Finding the biaxial strain in the (100) plane that gives CoNi7SiGe7 (Cm) a chosen density

The question: at which biaxial strain in the (100) plane does the density of CoNi7SiGe7 (Cm) reach 8.046 g/cm³, within 0.008 g/cm³? Calculations with PBEsol in VASP 6.6.1 answer it. Only the settings 0, +0.75, +1.5 and +2.25 % are open to us.

The search starts at 0 %, which gives 8.098 g/cm³.

So far the value is too high. We know that stretching a crystal usually lowers its density. The search therefore moves to +1.5 %. The result is 7.992 g/cm³.

Draw a straight line through the last two results. It meets the target near +0.74 %. We run the nearest setting, +0.75 %, and get 8.046 g/cm³.

That result is close enough to the target of 8.046 g/cm³. The search stops here.